Screening crystals that contain chlorine for a target bulk modulus

Among 11 crystals that contain chlorine, I looked for one with a bulk modulus of 34.1 GPa within 0.7 GPa, calculating the bulk modulus with PET-OMAD-S in UPET 0.3.1 for one candidate at a time. The following table gives the previously calculated formation energy for each candidate.

```
candidate         structure  formation energy (eV/atom)
Na4I3Cl               Pm-3m                      -1.452
Cs3KI2Cl2            I4/mmm                      -1.767
Cs2BrCl             Heusler                      -1.933
Cs2InAgCl6            Fm-3m                      -1.438
Cs2RbCl3              P-3m1                      -1.972
Ba4I7Cl                  Pm                      -2.033
NaAgCl2                P3m1                      -1.119
Zn4Cd2Hg2P4BrCl3       Fmm2                      -0.408
Na4Br3Cl              Pm-3m                      -1.697
CsPbI2Cl               Pmmm                      -1.246
Na4HCl3               Pm-3m                      -1.390
```

I chose candidates using a trend seen in earlier results for crystals that contain chlorine: those with a higher formation energy mostly also have a higher bulk modulus.

I started the search with Ba4I7Cl, whose bulk modulus came out as 20.7 GPa. Since the result is below the target, the next candidate was CsPbI2Cl, with a higher formation energy of -1.246 eV/atom. This gave 16.6 GPa. For CsPbI2Cl the value moved away from the target rather than toward it. The formation energy therefore does not account for everything, but I kept using it as a guide. Since the result is below the target, the next candidate was Zn4Cd2Hg2P4BrCl3, with a higher formation energy of -0.408 eV/atom. This gave 37.1 GPa. The result lies above the target, which calls for a lower formation energy. I took NaAgCl2, at -1.119 eV/atom, and its calculation gave 34.2 GPa. The crystal thus meets the criterion, and the search was complete after four runs.